For AlGaCo2Cu2As2 (Pm), the task is to find the biaxial strain in the (100) plane at which the density equals 7.16 g/cm³ to within 0.01 g/cm³. The runs below are PBE calculations done in the unnamed plane-wave code. The runs can only be made at the following settings: -1.2, 0, +1.2 and +2.4 %.

A first calculation at 0 % yields 7.23 g/cm³. To correct a value that is too high, we use the fact that stretching a crystal usually lowers its density. This leads to +1.2 %, and the run gives 7.16 g/cm³. Since this is close enough to 7.16 g/cm³, the search is complete.